### Search for a target effective hole mass among crystals that contain iodine

This entry documents a search among 11 crystals that contain iodine for an effective hole mass of 0.793 mₑ (tolerance 0.020 mₑ), evaluating candidates individually with LDA in SIESTA. Values of band gap from earlier calculations are available for all candidates and are shown here.

```
candidate  structure  band gap (eV)
Zn2PI           P3m1          0.890
HfIN            R-3m          0.711
Be2PI           P3m1          1.364
Mg2PI           P3m1          1.187
Ca2PI           P3m1          1.886
Be2AsI          P3m1          1.300
Cu4ICl3        P-43m          1.014
Li4I3Cl         P3m1          4.234
RbNaPb2I6     P4/mmm          1.037
Cs2ZrI5Br       I4mm          1.348
Cu2AuI3         P3m1          0.647
```

The choice of candidate is guided by earlier results for crystals that contain iodine: where the band gap is larger, the effective hole mass is mostly larger as well. The first calculation, for RbNaPb2I6, yields 0.092 mₑ. Too low, so the search moves to a larger band gap. Li4I3Cl, with 4.234 eV, gives 0.800 mₑ. This value lies within the tolerance, which identifies the crystal sought. The search stops after two runs.